At which biaxial strain in the (001) plane does Mn2Fe3Ni5 (P2/m) reach a density of 7.896 g/cm³, within 0.030 g/cm³? I worked this out with MACE-MPA-0 calculations in MACE. The setup allows runs at -3, -1.5, 0, +1.5 and +3 %, but not at any other setting.

The run at -1.5 % came first, with 8.361 g/cm³. With the current value too high, and given that stretching a crystal usually lowers its density, the sensible next step was 0 %. It produced 8.188 g/cm³. Going by a straight line through the last two points, about +2.5 % should hit the target. The nearest setting, +3 %, gave 7.876 g/cm³. With that, the target of 7.896 g/cm³ is met within the tolerance, and the search is done.